We next determine the biaxial strain in the (0001) plane that gives Ti4AlInC2 (P-6m2) an in-plane stress of -5.1 GPa, within 1.0 GPa, through a series of PBE calculations in CP2K. Runs are available at -3, -1.5, +1.5 and +3 % and at no other settings.

At +1.5 %, the starting point, the result is 4.7 GPa. The value so far is too high. Since more stretching needs more tensile stress, the next run moved to -3 %, which gave -11.3 GPa. A straight line through the last two runs reaches the target at about -1.3 %. The nearest available setting is -1.5 %, which gives -5.4 GPa. This is close enough to -5.1 GPa to satisfy the tolerance, and the search stops at this point.